Isotropic strain and the band gap of SiO2 (rutile)

At which isotropic strain does the band gap of SiO2 (rutile) equal 4.4 eV, within 0.1 eV? The question is answered by LDA calculations in the unnamed code. The admissible settings for a run are limited to 0, +0.6, +1.2, +1.8, +2.4 and +3 %.

At +2.4 %, the first run yields 4.7 eV.

Since the value is too high and its dependence on the setting is not yet known, a further run is made at +3 %. It gives 4.4 eV. This satisfies the tolerance. In total the search comprised two runs.